At which pressure does the lattice parameter c of Ba2TiSnO6 (P4/mmm) reach 8.0373 Å, within 0.0050 Å? We answer this with MS2 calculations in VASP 6.6.1. For this question, the workflow performs runs at 0, 2, 4 and 6 GPa and at no intermediate setting.

A first run at 0 GPa returns 8.1089 Å.

Because pressure usually shortens the lattice parameters, a result that is too high points to 4 GPa as the next setting. That run gives 8.0502 Å.

Since the last step did not go far enough, the next run lies beyond it, at 6 GPa, and gives 8.0233 Å.

The search ends without a match. 4 GPa and 6 GPa are adjacent settings whose results enclose the target of 8.0373 Å, but neither lies within the tolerance. The best result comes from 4 GPa, which gives 8.0502 Å. Interpolating linearly, the target corresponds to about 5.0 GPa.